# A target maximum zone-centre phonon frequency without LO shift in crystals that contain tantalum

Out of 15 crystals that contain tantalum, we want the one with a maximum zone-centre phonon frequency without LO shift of 212.27 cm⁻¹, give or take 30.00 cm⁻¹. Each candidate gets its own SevenNet-l3i5 run in SevenNet 0.13.0. The table below shows the mean nearest-neighbour distance for each candidate. We have these from earlier calculations.

```
candidate	mean nearest-neighbour distance (Å)
Ta5VN6 (P-62m)	2.05
Ti2TaNb2N5 (C2/m)	2.14
TaCoIrSi2 (Cmme)	2.37
TiTa2Nb5C4 (P3m1)	2.19
TiTaGe2O6 (Fm-3m)	2.13
Sr2TaRuO6 (P4/mmm)	2.14
Li2TaNbO6 (R-3)	2.01
TaGe2 (I4/mmm)	2.81
TiTa2Co9 (P-3m1)	2.56
Lu2TaNbO8 (C2)	1.97
TaVMoC3 (P3m1)	2.15
Hf3Ta3Al6C10 (P-3m1)	2.11
TaNb3N4 (P2_1/m)	2.14
TaNbMo2 (P2/m)	2.77
Ta2Nb2CN3 (P-6m2)	2.23
```

In crystals that contain tantalum, earlier results link the two the other way round. A larger mean nearest-neighbour distance mostly means a lower maximum zone-centre phonon frequency without LO shift. We let that steer the choice. Let's begin with Ta2Nb2CN3. We get 601.29 cm⁻¹. That's above the target. We go for a larger mean nearest-neighbour distance: TaNbMo2, with 2.77 Å. Result: 222.49 cm⁻¹. This crystal fits. The search ends here.